**Locating the pressure that yields a desired mean nearest-neighbour distance for NaBiS2 (P4/mmm)**

For NaBiS2 (P4/mmm), we vary the pressure until the mean nearest-neighbour distance matches 2.7427 Å to within 0.0020 Å, calculated with r2SCAN in GPAW. Only the settings 0, 1, 2, 3 and 4 GPa are admissible for the calculations.

The first run, at 0 GPa, gives 2.7645 Å. 2 GPa is chosen next because the value is too high and pressure usually brings the atoms closer together. This run gives 2.7429 Å. This lies within the tolerance, and the search ends after two runs.